This search looks for a crystal among 15 point defects in crystals that contain carbon whose maximum gap near the Fermi level comes to 1.641 eV, to within 0.100 eV. Each is calculated in turn with PBEsol in the unnamed code.

Earlier calculations supply distance to the site's neighbours for all candidates, listed below.

\begin{tabular}{lrrr}
\hline
candidate & crystal structure & defect & mean distance to neighbours (Å) \\
\hline
LiH3C3N3ClO3 & R3m & S-doped, cell of 56 atoms & 2.05 \\
Sc4C3 & I-43d & In-doped, cell of 28 atoms & 2.28 \\
Si2CO6 & C2 & 16.7\% B & 1.45 \\
TiSiC2 & R3m & In-doped, cell of 28 atoms & 2.22 \\
SiC2N4 & Pn-3m & 12.5\% Sn & 2.00 \\
RbCOF3 & P2\_1/c & N-doped, cell of 24 atoms & 1.31 \\
Si5SnC6 & P3m1 & Sb-doped, cell of 48 atoms & 2.07 \\
LaCO & C2/m & P-doped, cell of 24 atoms & 1.62 \\
Si3SnC4 & P3m1 & Ga-doped, −1.5\% biaxial strain in the (0001) plane, cell of 32 atoms & 1.99 \\
CdCN2 & R-3m & 12.5\% Ga & 2.14 \\
HfSiC2 & P3m1 & N-doped, cell of 36 atoms & 2.06 \\
C & diamond & 3.12\% N & 1.59 \\
Si3CO8 & C2 & In-doped, cell of 48 atoms & 2.05 \\
KSrCO3F & P-6m2 & P-doped, cell of 42 atoms & 1.76 \\
GeC & P3m1 & B-doped, cell of 40 atoms & 2.01 \\
\hline
\end{tabular}

Earlier results for point defects in crystals that contain carbon show that a larger distance to the site's neighbours mostly comes with a smaller maximum gap near the Fermi level. This guides the choice of candidate. Starting point Si2CO6 with 16.7% B, result 6.037 eV. This is too high, so a crystal with a larger distance to the site's neighbours comes next: In-doped TiSiC2, whose distance to the site's neighbours is 2.22 Å. It gives 1.261 eV. Linear estimate: distance to the site's neighbours near 2.16 Å. CdCN2 with 12.5% Ga, at 2.14 Å, is nearest among those left and gives 1.626 eV. Target met. This crystal ends the search after three runs.